### Finding a given surface energy among films that contain sodium

Calculations with PBE in VASP are used, one candidate at a time, to find which of 12 films that contain sodium reaches a surface energy of 0.180 J/m², allowing 0.010 J/m². Values of the mean nearest-neighbour distance from earlier calculations are available for all candidates and are shown below.

```
candidate	crystal structure	film	mean nearest-neighbour distance (Å)
NaInO2(10-10)	R-3m	4.7 Å	2.1298
NaBiO2(001)	C2/c	9.6 Å	2.1860
Na2CuO2(010)	Immm	6.8 Å	2.0913
NaCl(110)	rock salt	8.0 Å	2.7328
Na2LiSn(10-10)	P6_3/mmc	4.3 Å	2.8972
KNaSe(001)	Pnma	8.8 Å	2.9703
Na2Se(110)	antifluorite	4.8 Å	2.8605
NaTaO3(100)	Cmcm	10.8 Å	1.9785
CsNa2BO3(100)	Pmmn	11.7 Å	1.8771
NaIn(110)	CsCl type	10.7 Å	3.2468
Na2HgO2(100)	I4/mmm	6.9 Å	2.0780
Na2Te(010)	Pnma	4.8 Å	3.0083
```

Within films that contain sodium, previous results suggest that a larger mean nearest-neighbour distance usually comes with a lower surface energy, so the mean nearest-neighbour distance serves as a guide. The search opens with NaInO2(10-10), for which the result is 1.462 J/m². That is too high, so a crystal with a larger mean nearest-neighbour distance is chosen next: NaIn(110), whose mean nearest-neighbour distance is 3.2468 Å. It gives 0.186 J/m². With this the result falls inside the tolerance, which identifies the crystal that was looked for.